Among 12 crystals of space group R-3c, we seek one whose maximum zone-centre phonon frequency without LO shift is 1393.37 cm⁻¹, to within 50.00 cm⁻¹. Runs in UPET with PET-OMAD-S give the maximum zone-centre phonon frequency without LO shift candidate by candidate.

The mean atomic mass of each candidate, known beforehand, appears below.

```json
[
  {"candidate": "Y2Se3", "mean atomic mass (u)": 83},
  {"candidate": "GaBO3", "mean atomic mass (u)": 26},
  {"candidate": "Al2S3", "mean atomic mass (u)": 30},
  {"candidate": "Sc2Se3", "mean atomic mass (u)": 65},
  {"candidate": "ZnCO3", "mean atomic mass (u)": 25},
  {"candidate": "AlBO3", "mean atomic mass (u)": 17},
  {"candidate": "TlPbBr3", "mean atomic mass (u)": 130},
  {"candidate": "LiNO3", "mean atomic mass (u)": 14},
  {"candidate": "La2O3", "mean atomic mass (u)": 65},
  {"candidate": "Rh2O3", "mean atomic mass (u)": 51},
  {"candidate": "Al2O3", "mean atomic mass (u)": 20},
  {"candidate": "Pd2PtBi3", "mean atomic mass (u)": 172}
]
```

Among crystals of space group R-3c, earlier results show that a higher mean atomic mass mostly goes with a lower maximum zone-centre phonon frequency without LO shift. This guides the choice.

The first calculation treats Pd2PtBi3 and yields 178.75 cm⁻¹. The value is too low. Next comes Rh2O3, with a lower mean atomic mass of 51 u, and it gives 621.26 cm⁻¹. That is too low, so the next candidate has a lower mean atomic mass: LiNO3, at 14 u. It gives 1384.46 cm⁻¹. The value falls within the tolerance, which makes this the crystal the search looks for.